For SiGe3O8 (Immm), the biaxial strain in the (001) plane is varied until the calculated density equals 5.646 g/cm³ within 0.010 g/cm³. All runs use PET-OMat-S in UPET. Calculations are available only at the settings -3, -2, -1 and 0 %.

The initial run is made at 0 % and gives 5.553 g/cm³. The value so far is too low. Since stretching a crystal usually lowers its density, the next run used -1 %, which gave 5.650 g/cm³.

Since this value is within the tolerance of the target value, no further runs are needed. Between the runs, an interpolated estimate gives about -0.96 % as the setting for exactly 5.646 g/cm³.